# Matching a required ionisation energy within films that contain gallium

Goal: among 10 films that contain gallium, find one with an ionisation energy of 5.88 eV within 0.08 eV. The ionisation energy is computed with r2SCAN in the unnamed plane-wave code for one candidate after another. The table below lists the band gap of each candidate from earlier calculations.

```
candidate          crystal structure    film  band gap (eV)
YGaIn2N4(010)                     Cm   7.1 Å            1.2
AlGaIn4As6(010)                   Cm  18.9 Å            0.9
Al2GaIn2P5(11-20)                R3m   8.0 Å            1.7
Sc3GaN4(100)                  I4/mmm   9.0 Å            1.3
Ga5As2P3(11-20)                  R3m   4.0 Å            2.1
Ga4CdBi4S(010)                   R3m   4.4 Å            1.1
AlGa4P5(11-20)                   R3m   3.9 Å            2.3
AlGaInP3(110)                 C222_1  15.9 Å            0.9
RbGaSbH(11-20)                  P3m1   6.5 Å            1.4
Al2GaAs2P(11-20)                P3m1   4.0 Å            2.3
```

Among films that contain gallium, a larger band gap has mostly gone with a higher ionisation energy in earlier results, so I chose the next candidate on that basis.

The first calculation, for AlGaIn4As6(010), gives an ionisation energy of 5.07 eV. The value lies below the target, which points to a larger band gap. The next candidate is RbGaSbH(11-20), with 1.4 eV, and it yields 3.96 eV. The rule of thumb fails for RbGaSbH(11-20), whose result is further from the target. I note that band gap is not decisive and go on. Since the result is below the target, I picked a crystal with a larger band gap: AlGa4P5(11-20), at 2.3 eV. It gives 5.93 eV. AlGa4P5(11-20) meets the target with 5.93 eV, after three runs.